Dependence of the volume per atom of SiGeSn2O8 (C2) on the strain along [100] under uniaxial stress

For SiGeSn2O8 (C2), the strain along [100] under uniaxial stress is varied until the calculated volume per atom equals 15.732 Å³ within 0.010 Å³. All runs use PBEsol in VASP 6.6.1. Calculations are available only at the settings -1, -0.5, 0, +0.5 and +1 %.

The initial run is made at 0 % and gives 15.773 Å³. The value so far is too high. Since stretching a crystal usually gives it more volume, the next run used -1 %, which gave 15.629 Å³.

From the last two runs, a linear estimate puts the target at roughly -0.28 %. At -0.5 %, the nearest setting available, the result is 15.698 Å³. No setting satisfies the tolerance in this case. The results for -0.5 % and 0 %, which are neighbours among the available settings, bracket the target of 15.732 Å³ without either coming close enough. The best of them is -0.5 %, with 15.698 Å³. On a straight line between the two results, the target corresponds to about -0.27 %.